# Searching crystals of space group R-3 that contain oxygen for a wanted shear modulus

Which crystal should we pick? The candidates are 14 crystals of space group R-3 that contain oxygen. The goal is a shear modulus of 32.56 GPa, within 3.00 GPa. We compute the shear modulus of each candidate separately, with SevenNet-l3i5 in SevenNet.

Each candidate's volume per atom is known from earlier calculations. The table lists them.

| candidate | volume per atom (Å³) |
|---|---|
| Li2NbAsO6 | 10.0 |
| Li16Sb2N8O | 10.0 |
| Ti2SnPbO6 | 15.8 |
| K2LiOs2O6 | 14.1 |
| La2HfPbO6 | 16.7 |
| Y2CdSiO6 | 12.2 |
| La2ZrPbO6 | 17.0 |
| Lu2ScAlO6 | 11.5 |
| La2TiPbO6 | 15.5 |
| ZnIn2GeO6 | 11.6 |
| MgRuO3 | 10.8 |
| La2HgSnO6 | 15.7 |
| ScAlO3 | 10.3 |
| ZnIn2SnO6 | 12.9 |

For crystals of space group R-3 that contain oxygen, past results show a trend. When the volume per atom is larger, the shear modulus is mostly lower. We let this guide the search.

We begin with ScAlO3. Its calculated shear modulus is 90.38 GPa.

Too high, so the next pick has a larger volume per atom. That is Ti2SnPbO6, at 15.8 Å³, and it comes out at 30.80 GPa.

That is our crystal. In total we made two runs.